Biaxial strain in the (100) plane as a control on the band gap of AlTlSe2 (I4/mcm)

For AlTlSe2 (I4/mcm), we search for the biaxial strain in the (100) plane that yields a band gap of 0.45 eV within 0.01 eV, running PBE calculations in PySCF 2.15.1. We take the geometries from an earlier relaxation with PBEsol. Runs are available at 0, +0.75, +1.5 and +2.25 % and at no other settings.

We begin at 0 % and obtain 0.37 eV.

Because the opening run already sits at the end of the range and falls short of the target, the search can only continue in one direction. The next run uses +1.5 % and yields 0.45 eV. This meets the target of 0.45 eV within the tolerance, so no further runs are needed.